We have 12 films that contain aluminium and want the one whose electron affinity is 4.21 eV, within 0.04 eV. Each candidate gets its own PBE+D3(BJ) calculation in SIESTA 5.4.2, one after another. Before any of this, the structures had been relaxed with a different method, PBEsol. Here is the band gap for each candidate, taken from earlier calculations:

```
candidate	crystal structure	film	band gap (eV)
AlGa2As3(100)	Imm2	10.1 Å	0.818
AlP(10-10)	wurtzite	13.4 Å	1.739
LiAlO2(11-20)	R-3m	11.2 Å	3.682
Al2GaAs3(100)	I-4m2	10.1 Å	0.771
Al4AsP3(010)	Cm	5.9 Å	0.298
AlIn2Sb3(100)	I-4m2	4.5 Å	1.170
Al4Ga2Bi3Sb3(11-20)	–	9 Å, Bi at the surface	0.537
GaAlN2(110)	P4/mmm	8.3 Å	1.015
Al5Sb4As(11-20)	R3m	8.6 Å	0.766
AlIn2P3(100)	Imm2	8.1 Å	1.426
Al2GaSb3(11-20)	–	9 Å, Sb at the surface	0.698
AlInCu2O4(10-10)	P-3m1	5.3 Å	0.776
```

We lean on earlier results for films that contain aluminium here, which show that those with a larger band gap mostly have a smaller electron affinity.

Beginning with AlIn2P3(100), we get an electron affinity of 3.83 eV. Since that is too low, AlGa2As3(100), with a smaller band gap of 0.818 eV, is next. Result: 4.17 eV. That matches the target of 4.21 eV, so this is the crystal the search was after.